We search 11 crystals that contain silicon for a volume per atom of 10.3 Å³. The tolerance is 0.3 Å³. Candidates are calculated one after the other with BLYP+D4 in VASP 6.6.1. The known mean atomic masses of the candidates are as follows.

```
candidate,structure,mean atomic mass (u)
TiSi2,Fddd,34.68
WSi2,I4/mmm,80.00
SiC,P6_3mc,20.05
SiO2,P4_12_12,20.03
MoSi2,P6_222,50.71
SrAuSi3,I4mm,73.77
SiC,wurtzite,20.05
TaSi2,P6_422,79.04
NiSi2,fluorite,38.29
MgSi,P4/mmm,26.20
HfSi2,Cmcm,78.22
```

In earlier results for crystals that contain silicon, a larger volume per atom mostly comes with a higher mean atomic mass. Candidates are chosen with this in mind.

We start with MoSi2. It gives 13.4 Å³.

Since the value is too high, we try SiC (P6_3mc). Its mean atomic mass of 20.05 u is lower. The result is 10.3 Å³.

The tolerance is met. The search is complete after two runs.